# Searching crystals that contain copper for a target elastic constant C33

Task: find which of 9 crystals that contain copper has an elastic constant C33 of 121 GPa within 7 GPa, calculating the elastic constant C33 with PET-OMat-S in UPET for one candidate at a time. Earlier calculations give the volume per atom of each candidate:

```
candidate,structure,volume per atom (Å³)
Ni4CuAgSn2,R3m,14.20
ZrCuSn2,P4/nmm,20.38
CoNi2Cu,P-6m2,11.03
Al3NiCuPt,P4mm,13.37
GaCu2BiSe4,I-4,25.44
TiCu2Ag,I-4m2,14.49
Al3CoNiCu,P3m1,12.26
Al2Cu2Ag,R-3m,14.55
NiCu2Pt,P4/mmm,12.56
```

Earlier results for crystals that contain copper show that those with a larger volume per atom mostly have a lower elastic constant C33. This guides the choice.

Start with CoNi2Cu: 335 GPa. Too high, hence GaCu2BiSe4, with volume per atom 25.44 Å³, which is larger. It gives 72 GPa. Too low. Next is Al2Cu2Ag, whose volume per atom is smaller (14.55 Å³). Result: 219 GPa. Linear estimate from the last two results: volume per atom about 21.81 Å³. Closest remaining: ZrCuSn2 at 20.38 Å³, result 123 GPa. This crystal is therefore the answer, found after four runs.